**Identifying one of the crystals of two elements with a specified c-axis product of resistivity and mean free path**

Target for this search: a c-axis product of resistivity and mean free path of 38.26 ×10⁻¹⁶ Ω m², within 4.00 ×10⁻¹⁶ Ω m², among 12 crystals of two elements. The candidates are calculated one by one with rev-vdW-DF2 in VASP 6.6.1.

From previous calculations, the following values of the volume per atom are known for the candidates.

| candidate | structure | volume per atom (Å³) |
|---|---|---|
| VS2 | R-3m | 17.1 |
| TaS2 | R-3m | 19.6 |
| IrTe2 | CdI2 type | 24.6 |
| PdS2 | CdI2 type | 17.1 |
| NbS2 | R-3m | 19.6 |
| PtRu2 | CdI2 type | 14.2 |
| CoTe2 | CdI2 type | 22.4 |
| RhTe2 | CdI2 type | 24.1 |
| FeSe | NiAs type | 15.3 |
| TaP | WC type | 15.8 |
| IrRu2 | CdI2 type | 13.8 |
| HfTe2 | CdI2 type | 29.8 |

In earlier work on crystals of two elements, crystals with a larger volume per atom have mostly shown a larger c-axis product of resistivity and mean free path. The next candidate is chosen with this in mind.

Starting with PtRu2, the result was 8.17 ×10⁻¹⁶ Ω m².

As the value is too low, the search moved to a larger volume per atom, choosing NbS2 (19.6 Å³). The calculation gave 60.72 ×10⁻¹⁶ Ω m².

The result exceeds the target. The next candidate is therefore TaP, whose volume per atom is smaller at 15.8 Å³. Its result was 40.64 ×10⁻¹⁶ Ω m².

This identifies the crystal in question, and no further candidates were examined.